**A search by electron affinity among single layers**

This search goes through 13 single layers to find an electron affinity of 2.7 eV, within 0.2 eV. We calculate the electron affinity with rVV10 in VASP for one crystal at a time. We use crystal structures that PBEsol relaxed beforehand. Earlier calculations give the band gap of each candidate, as the following table lists.

```json
[
  {"candidate": "SnO2", "band gap (eV)": 2.7},
  {"candidate": "Bi4Se5S", "band gap (eV)": 0.8},
  {"candidate": "BN", "band gap (eV)": 4.4},
  {"candidate": "WMoSe4", "band gap (eV)": 1.5},
  {"candidate": "As4Se5S", "band gap (eV)": 0.7},
  {"candidate": "Al3BN4", "band gap (eV)": 2.8},
  {"candidate": "AlN", "band gap (eV)": 2.7},
  {"candidate": "AlBN2", "band gap (eV)": 3.1},
  {"candidate": "PtO2", "band gap (eV)": 1.7},
  {"candidate": "CrPS4", "band gap (eV)": 0.7},
  {"candidate": "In4Se5S", "band gap (eV)": 0.4},
  {"candidate": "Sb4Se5S", "band gap (eV)": 0.5},
  {"candidate": "AlB3N4", "band gap (eV)": 3.9}
]
```

Earlier results for single layers show that those with a larger band gap mostly have a smaller electron affinity, and this guides the choice of the next candidate.

We begin with BN and obtain 1.4 eV. This is too low, so the next candidate has a smaller band gap: AlBN2, with 3.1 eV. It gives 2.2 eV. The result lies below the target. We therefore turn to SnO2, whose band gap of 2.7 eV is smaller, and obtain 5.8 eV. From a straight line through the last two results, the target corresponds to a band gap of about 3.0 eV. Of the crystals left, Al3BN4 (2.8 eV) fits best and returns 2.6 eV. So the search ends here, with the crystal it looks for.